Finding the share of Na replaced by Li that gives NaScNCl (R3m) a chosen lattice parameter a

Wanted is the share of Na replaced by Li at which the lattice parameter a of NaScNCl (R3m) comes to 3.390 Å, give or take 0.005 Å. The answer comes from calculations with PET-MAD-S 1.6 in UPET. Runs are possible only at 0, 33.3, 66.7 and 100 %.

The search begins at 33.3 %, which gives 3.377 Å.

This is below the target. To learn which way to go, a second run is made at 0 %. It gives 3.402 Å. The settings 0 % and 33.3 % are neighbours. The target 3.390 Å lies between their results. Neither result is within the tolerance. The closest is 0 %, with 3.402 Å. A straight line between the two results reaches 3.390 Å at about 16 %.